# Looking through crystals of space group I-4 for the effective hole mass we are after

Take 12 crystals of space group I-4. We look for an effective hole mass of 0.27 mₑ, with a tolerance of 0.06 mₑ. We calculate one crystal after another with PBE in VASP 6.6.1.

Here is the band gap of each candidate. We know these from earlier calculations.

```
candidate   band gap (eV)
ZnIn2S4              1.57
ScTi2TaO8            2.85
YTaSi2O8             3.36
AlGa4P5              1.67
AlGaCu2S4            1.12
LaTaSi2O8            3.08
ScTaSi2O8            3.50
Al4GaSb5             0.94
GaInCdSe4            1.11
ZrHfTiGeO8           3.13
K2ZnSiSe4            2.20
Hf5SiN8              1.80
```

Earlier results give us a hint for crystals of space group I-4. Those with a larger band gap mostly have a larger effective hole mass as well. We let this guide the choice.

The search begins with ZrHfTiGeO8. Its effective hole mass is 2.15 mₑ.

Above target. We go to Al4GaSb5, with its smaller band gap of 0.94 eV, and get 0.13 mₑ.

Use the last two results for a linear estimate. It gives a band gap near 1.09 eV. The best match left is GaInCdSe4, at 1.11 eV, which gives 0.29 mₑ.

That is close enough to the target. This crystal is the one, and it took three runs to find.